We look for the strain along [0001] under uniaxial stress that gives CdS (wurtzite) a volume per atom of 24.874 Å³, to within 0.020 Å³, using AM05 in VASP 6.6.1. The only settings we can calculate are -2, -1, 0, +1 and +2 %.

We begin with 0 %, which yields 25.056 Å³. We know that stretching a crystal usually gives it more volume. With the value too high, the next setting is -1 %, and it returns 24.960 Å³.

The linear estimate from the last two runs points to -1.9 %. We run at -2 %, the closest setting we have, and get 24.866 Å³. This is within the tolerance, so the search stops here.